This search looked for an ionisation energy of 5.99 eV, within 0.20 eV, among 14 films that contain fluorine. The ionisation energy was computed candidate by candidate with r2SCAN in the unnamed code.

The mean nearest-neighbour distance of each candidate was known from earlier calculations and is listed below.

```json
[
  {"candidate": "ThNa2F6(10-10)", "crystal structure": "P-62m", "film": "5.2 Å", "mean nearest-neighbour distance (Å)": 2.2462},
  {"candidate": "Cs2YAgF6(110)", "crystal structure": "Fm-3m", "film": "10.0 Å", "mean nearest-neighbour distance (Å)": 2.3576},
  {"candidate": "RbF(001)", "crystal structure": "rock salt", "film": "17.2 Å", "mean nearest-neighbour distance (Å)": 2.7891},
  {"candidate": "BaNiF6(11-20)", "crystal structure": "R-3m", "film": "11.0 Å", "mean nearest-neighbour distance (Å)": 1.8991},
  {"candidate": "BaAgSeF(100)", "crystal structure": "P4/nmm", "film": "8.6 Å", "mean nearest-neighbour distance (Å)": 2.5903},
  {"candidate": "ZnSnF6(10-10)", "crystal structure": "R-3", "film": "7.6 Å", "mean nearest-neighbour distance (Å)": 1.9281},
  {"candidate": "CdF2(111)", "crystal structure": "fluorite", "film": "12.7 Å", "mean nearest-neighbour distance (Å)": 2.3333},
  {"candidate": "BaMgF4(010)", "crystal structure": "Cmc2_1", "film": "21.9 Å", "mean nearest-neighbour distance (Å)": 2.0740},
  {"candidate": "Sr2NF(001)", "crystal structure": "Fd-3m", "film": "7.9 Å", "mean nearest-neighbour distance (Å)": 2.5467},
  {"candidate": "CaZnBiF(100)", "crystal structure": "P4/nmm", "film": "4.2 Å", "mean nearest-neighbour distance (Å)": 2.4159},
  {"candidate": "Li2TiF6(001)", "crystal structure": "P4_2/mnm", "film": "13.6 Å", "mean nearest-neighbour distance (Å)": 1.8880},
  {"candidate": "NaMgF3(001)", "crystal structure": "Pnma", "film": "8.0 Å", "mean nearest-neighbour distance (Å)": 2.0067},
  {"candidate": "RbSbF6(11-20)", "crystal structure": "R-3", "film": "3.9 Å", "mean nearest-neighbour distance (Å)": 2.0015},
  {"candidate": "BaZnF4(010)", "crystal structure": "Cmc2_1", "film": "7.3 Å", "mean nearest-neighbour distance (Å)": 2.0958}
]
```

The choice of candidates followed a trend seen in earlier results for films that contain fluorine: where the mean nearest-neighbour distance was larger, the ionisation energy was mostly lower.

1. First, ThNa2F6(10-10) was calculated. Its ionisation energy came out as 8.01 eV.
2. Above target, so the search moved to a larger mean nearest-neighbour distance: Sr2NF(001) (2.5467 Å) gave 2.49 eV.
3. From the last two points, a straight line gave about 2.3562 Å for the mean nearest-neighbour distance at the target. Cs2YAgF6(110), with 2.3576 Å, was nearest among those left and gave 6.01 eV.

It matched 5.99 eV within the tolerance, which identified it as the crystal looked for. The search took three runs.